Which pressure gives WAsO4 (I4_1/a) a mean nearest-neighbour distance of 1.9313 Å, allowing 0.0020 Å? The answer comes from calculations with PBEsol, run in VASP. Runs can only be done at 0, 2, 4 and 8 GPa. Nothing in between is available.

Starting at 0 GPa, the calculation returns 1.9261 Å.

Run 1 was at an end of the available range. The value was too low. The search continues on the one remaining side. Setting 2 GPa gives 1.9304 Å. That is close enough to the target of 1.9313 Å, so the search stops here after two runs.